The task is to find out at which share of Ga replaced by Al the band gap of GaN (wurtzite) equals 5.08 eV, within 0.10 eV, using calculations with HSE06@PBE in GPAW. A different method, PBE, was used earlier to relax the crystal structures. Only the settings 0, 12.5, 62.5, 75 and 100 % can be used for the runs, so we have to pick from this list.

We start at 62.5 % and get 4.41 eV. Too low. To see which way the value moves, we need a second run, this time at 75 %. It gives 4.70 eV. If we draw a straight line through the last two results, it hits the target at about 91 %. We run the nearest available setting, 100 %, and get 5.39 eV. No setting hits the target of 5.08 eV. It falls between the results for 75 % and 100 %, which sit next to each other, yet both miss by more than the tolerance. The nearest result comes from 100 %: 5.39 eV. Drawing a straight line between the two gives an estimate of about 89 %.